We ask at which strain along [001] under uniaxial stress the volume per atom of Mg2Pb (antifluorite) reaches 27.128 Å³, within 0.040 Å³, and answer with PBE calculations in GPAW. Runs are available at -3, -1.5, 0, +1.5 and +3 % and at no other setting.

The first run, at +3 %, gives 27.855 Å³. It is known that stretching a crystal usually gives it more volume. As the present result is too high, the search continues with +1.5 % and finds 27.655 Å³. A straight line through the last two runs reaches the target at about −2.5 %. The nearest available setting, −3 %, gives 27.145 Å³. The value is close enough to the target, so the search concludes after three runs.